Using PBEsol in VASP, we look for the biaxial strain in the (001) plane at which the volume per atom of TaNO (C2/m) equals 13.34 Å³ to within 0.03 Å³. We can run the calculation at -1.6, -0.8, 0, +0.8 and +1.6 %, and at no other setting.

The first run, at 0 %, gives 13.43 Å³. The result so far is too high, and stretching a crystal usually gives it more volume. On that basis the search continues with −1.6 %, which returns 13.14 Å³.

Following a straight line through the last two runs leads to roughly −0.50 %. The closest available setting, −0.8 %, yields 13.28 Å³. Between the neighbouring settings −0.8 % and 0 % the result crosses the target of 13.34 Å³, but neither run is within the tolerance. We therefore report the closer one, −0.8 %, with 13.28 Å³. A straight line through the two results suggests the target lies at about −0.48 %.